Among 13 crystals that contain titanium, we want one with a formation energy of -1.39 eV/atom, give or take 0.09 eV/atom. The calculations use PBE in VASP and treat one candidate per run. The following table gives the volume per atom for each candidate, as obtained in earlier calculations.

| candidate | volume per atom (Å³) |
|---|---|
| Hf2Ti2Ni4Si7 (I4/mmm) | 13.60 |
| TiTa2VO8 (Imm2) | 11.40 |
| Ti3VCN3 (Amm2) | 9.49 |
| Ba2TiMnO6 (P4/mmm) | 12.70 |
| Ti2TaNiSi4 (Pm) | 14.40 |
| BaTiSnPbO6 (Pm) | 13.94 |
| Ti2FeNiO6 (R3) | 10.40 |
| Ti6Fe16Sn7 (Fm-3m) | 16.08 |
| Ti2CdGeO6 (R3) | 12.59 |
| Ti4MnAs (P4/mcc) | 16.15 |
| TiVC2 (R-3m) | 9.53 |
| Ti3V3Al2C4 (P3m1) | 11.78 |
| HfTiSiGe (Pmmm) | 16.92 |

The search is guided by a trend seen in earlier results for crystals that contain titanium. Those with a larger volume per atom mostly also have a higher formation energy.

Our first calculation, for TiVC2, gives a formation energy of -0.71 eV/atom. That is too high, so the next candidate has a smaller volume per atom: Ti3VCN3, with 9.49 Å³. It gives -1.39 eV/atom. Since this matches -1.39 eV/atom within the tolerance, the search ends with this crystal.